To find which of 12 crystals that contain oxygen has a maximum zone-centre phonon frequency without LO shift of 606.78 cm⁻¹ within 10.00 cm⁻¹, calculations with PET-MAD-S 1.6 in UPET were carried out candidate by candidate.

For each candidate, the mean nearest-neighbour distance is known from previous calculations and is shown in the table below.

| candidate | structure | mean nearest-neighbour distance (Å) |
|---|---|---|
| TiSnO3 | P2_1/m | 1.888 |
| LiCoO2 | R-3m | 1.960 |
| NaAlMo2O8 | P2 | 1.845 |
| MgSiO3 | R-3c | 1.683 |
| SrZrO3 | cubic perovskite | 2.243 |
| VInPb2O6 | P4/mmm | 2.101 |
| LaNbO4 | I4_1/a | 1.971 |
| NbMoO4 | Pmn2_1 | 1.975 |
| Co2PtPbO4 | P2/m | 1.971 |
| ZnAlInO4 | R3m | 1.946 |
| SrW2O6 | C2/m | 1.970 |
| ZnO | rock salt | 2.132 |

Earlier results for crystals that contain oxygen show that those with a larger mean nearest-neighbour distance mostly have a lower maximum zone-centre phonon frequency without LO shift. This relation was used to guide the choice of candidates. The first candidate is ZnO, whose maximum zone-centre phonon frequency without LO shift was calculated as 256.08 cm⁻¹. As the value fell short of the target, TiSnO3, whose mean nearest-neighbour distance is smaller at 1.888 Å, was calculated next and gave 764.18 cm⁻¹. Drawing a straight line through the last two results gives a mean nearest-neighbour distance of about 1.964 Å. Calculation of LiCoO2, the nearest remaining candidate at 1.960 Å, yielded 600.87 cm⁻¹. With this, the sought crystal was found after three runs in total.